The aim is to identify, among 9 crystals of space group P4/mmm, a crystal with a bulk modulus of 52.17 GPa within 5.00 GPa, calculating the bulk modulus of one candidate after another with PET-OMat-S in UPET 0.3.1. For each candidate the volume per atom is already known from earlier calculations, and these values are collected in the following table.

| candidate | volume per atom (Å³) |
|---|---|
| Pb2TeS | 31.5 |
| GdYN2 | 15.1 |
| HgPbTe2 | 32.5 |
| Ca2TiCoO6 | 11.1 |
| BaZrAl2O6 | 10.8 |
| TaRuC2 | 10.7 |
| Ti6AlGaC2 | 14.5 |
| Ca6AsPN2 | 21.4 |
| In2CuSn | 22.7 |

The choice is guided by earlier results for crystals of space group P4/mmm, in which the bulk modulus mostly falls as the volume per atom rises. First to be calculated is Pb2TeS, which comes out at 46.78 GPa. The value is too low, which points to a smaller volume per atom. The next choice, In2CuSn at 22.7 Å³, yields 50.39 GPa. The value is close enough to the target of 52.17 GPa, so the search ends with this crystal.